# Matching a wanted density among crystals of space group I4/mmm that contain nitrogen

We have 11 crystals of space group I4/mmm that contain nitrogen and want one with a density of 5.5 g/cm³, allowing 0.4 g/cm³. Calculations with PBEsol in Quantum ESPRESSO are made for one candidate at a time. For every candidate the mean atomic mass is known beforehand, and we list it below.

```
candidate  mean atomic mass (u)
Hf4TiN5                   83.19
YGaIn2N4                  55.54
Zr2HfCN2                  66.83
Ba2CaN2                   68.55
Hf2Nb2VN5                 66.38
Hf2TiN3                   74.48
Ti5C2N3                   30.54
Ti2VCN2                   31.12
Li2GeN2                   22.90
Li2SiN2                   14.00
Li2CN2                    10.78
```

Earlier results for crystals of space group I4/mmm that contain nitrogen show that those with a higher mean atomic mass mostly have a higher density. We use this to guide the choice.

First we calculate Zr2HfCN2 and find 9.3 g/cm³. Since we are above the target, we choose a crystal with a lower mean atomic mass. Ti2VCN2, at 31.12 u, gives 5.7 g/cm³. This value is within the tolerance, so this crystal is the one we wanted.